## Identifying a crystal of specified Drude plasma energy among elemental crystals

Calculations with PW91, performed in SIESTA 5.4.2 for one candidate at a time, are used to find which of 11 elemental crystals has a Drude plasma energy of 8.84 eV to within 0.20 eV.

For each candidate, the volume per atom is available from earlier calculations. The values are as follows.

| candidate | volume per atom (Å³) |
|---|---|
| Ir (fcc) | 14.56 |
| Al (fcc) | 16.57 |
| Zn (hcp) | 14.48 |
| Na (C2/m) | 36.57 |
| Tc (hcp) | 14.58 |
| Na (fcc) | 36.62 |
| Pt (fcc) | 15.66 |
| Au (fcc) | 18.23 |
| Na (bcc) | 36.49 |
| Cd (hcp) | 22.13 |
| Si (I4_1/amd) | 15.67 |

Since earlier results for elemental crystals show a lower Drude plasma energy mostly where the volume per atom is larger, the candidates are chosen with this in view.

For Ir, the first candidate, the Drude plasma energy comes out as 10.51 eV.

The value is above the target. A larger volume per atom is therefore sought, and Cd (22.13 Å³) is calculated next, giving 8.19 eV.

Drawing a straight line through the two most recent results, one expects the target at a volume per atom of roughly 20.01 Å³. Among those left, Au (18.23 Å³) is nearest, and its result is 8.90 eV.

The search among the crystals is therefore complete, with this crystal meeting the target of 8.84 eV.